The aim is to find, among 14 crystals of space group I4_1md, a crystal whose mean nearest-neighbour distance equals 2.2428 Å to within 0.0300 Å. Candidates are evaluated successively by PBE calculations with SIESTA.

For every candidate, the mean atomic mass is available beforehand and is summarized in the table.

```
candidate  mean atomic mass (u)
WAs                       129.4
NbAs                       83.9
NbNO                       41.0
NaBiSO                     70.0
TaAs                      127.9
TaAlO4                     45.3
WMoN                       97.9
PdF4                       36.5
LaInSb                    125.2
NbP                        61.9
ZrNbCN                     52.5
TiTaO4                     48.8
TiNbCN                     41.7
MoAs                       85.4
```

Among crystals of space group I4_1md, previous calculations indicate that a higher mean atomic mass generally accompanies a larger mean nearest-neighbour distance, and the selection is made accordingly.

Calculation of the mean nearest-neighbour distance of NbP, the first candidate, gives 2.5468 Å. The result being too high, the search proceeds to PdF4, whose mean atomic mass of 36.5 u is lower. It returns 1.9149 Å. A linear estimate places the target at a mean atomic mass of about 49.7 u. Among the candidates still available, TiTaO4 (48.8 u) lies nearest and returns 1.9985 Å. The value lies below the target. The next candidate, ZrNbCN, has a higher mean atomic mass of 52.5 u and gives 2.2354 Å. With this result, the desired crystal has been found after four runs in total.